We require the pressure that brings the volume per atom of ZnTe (zinc blende) to 25.99 Å³ (tolerance 0.09 Å³). Runs were made with GPAW at the LDA level. Calculations can only be run at the following settings: 0, 1.5, 3 and 4.5 GPa.

We began at 0 GPa, which gives 26.70 Å³.

The result stands too high, and pressure lowers the volume per atom. On that basis 1.5 GPa is chosen next and gives 26.05 Å³.

That is close enough to the target, and the search stops at this point.